NaYAsBr (R3m): lattice parameter c against pressure

We look for the pressure at which NaYAsBr (R3m) has a lattice parameter c of 19.54 Å. A deviation of up to 0.09 Å is accepted. Each run is an LDA calculation with the unnamed plane-wave code. The list of possible settings is fixed: 0, 2, 4, 6 and 8 GPa. Runs at other settings are not possible.

The first run, at 6 GPa, gives 19.19 Å. So far the result is too low. From physics, pressure usually shortens the lattice parameters. The next setting is chosen on the side this points to. 4 GPa gives 19.55 Å. That is within the tolerance of the target. The search ends here.